For BP (wurtzite), the question is which thickness of a film with (10-10) faces gives a band gap of 1.50 eV within 0.02 eV. Each run is an HSE06@PBE calculation in GPAW 26.7.0. Structures used here come from an earlier relaxation with r2SCAN. The entries for this crystal cover 8.3, 11, 13.8 and 16.5 Å and no other settings.

The first run, at 16.5 Å, gives 1.20 eV.

A value below the target at the end of the range leaves only one direction open. The run with 13.8 Å comes next and gives 1.25 eV.

Continuing in the same direction, the run at 8.3 Å gives 1.50 eV.

The result meets the target of 1.50 eV within the tolerance. The search is complete.